For Si13Ge3 (Cm), the biaxial strain in the (001) plane is varied until the in-plane stress comes within 0.3 GPa of 1.3 GPa. All runs use Tersoff in LAMMPS. Only -1.6, -0.8, +0.8 and +1.6 % can be used as settings.

The search starts at −1.6 %. The result there is −2.8 GPa. The value so far is too low. It is known that more stretching needs more tensile stress. The next setting is therefore −0.8 %. It gives −1.4 GPa.

The last two points, joined by a straight line, meet the target at about +0.74 %. The closest setting on offer is +0.8 %. There the value is 1.3 GPa. This is within the tolerance of the target. The search ends.